For HfSnO4 (R-3m), we look for the pressure that brings the band gap to 3.926 eV, to within 0.020 eV, using HSE06@PBE calculations in GPAW. The geometries come from an earlier relaxation with PBEsol. For this, the options are 0, 2.5, 5 and 7.5 GPa, with nothing outside that list.

We start at 0 GPa, which gives 3.801 eV.

Run one used an extreme setting, and its value was too low. That leaves settings on one side only, and 5 GPa comes next, giving 4.037 eV.

The last two runs, joined by a straight line, suggest about 2.6 GPa. At 2.5 GPa, the nearest setting on offer, the result is 3.923 eV.

That is within tolerance of the target, so the search stops here after three runs.

Here are all the runs from above, in the order they were carried out.

```
pressure (GPa)  band gap (eV)
0                       3.801
5                       4.037
2.5                     3.923
```